The aim was to find the pressure at which Cu2ZnSnSe4 (I-42m) attained a volume per atom of 22.116 Å³ within 0.100 Å³. Calculations were performed with PBEsol in VASP 6.6.1. Only the settings 0, 2, 4, 6 and 8 GPa were available for the calculations.

A first calculation was performed at 0 GPa and yielded 22.717 Å³. It is known that pressure lowers the volume per atom. As the current value was too high, 2 GPa was tried next and yielded 22.083 Å³. With this value within the tolerance, the search ended.